The question addressed is which of 9 crystals of space group Imm2 that contain sulfur has a volume per atom of 31.058 Å³, within 0.500 Å³. The volume per atom is calculated one candidate at a time with PET-MAD-S 1.6+D3(BJ) in UPET.

For all candidates, the mean atomic mass is known in advance. The values are given in the following table.

```
candidate   mean atomic mass (u)
MgHg2Te2S                 118.79
W3MoS8                     75.33
Cd3Pb2SeS4                 95.88
WMo3Se2S6                  68.50
Cd2HgTe2S                 118.78
MgHg4Se4S                 117.46
ZnCd2SeS2                  72.22
MgZn4Se4S                  63.38
MgCd4Se4S                  82.19
```

Earlier results for crystals of space group Imm2 that contain sulfur show that those with a higher mean atomic mass mostly have a larger volume per atom. This trend is used to guide the choice of candidates.

A first calculation was made for MgHg4Se4S, giving 27.782 Å³. To bring the result up, a candidate with a higher mean atomic mass is needed. The next calculation is for MgHg2Te2S, with a mean atomic mass of 118.79 u, and gives 30.588 Å³. The result matches the target, 31.058 Å³, and this crystal is accepted. The search is completed after two runs.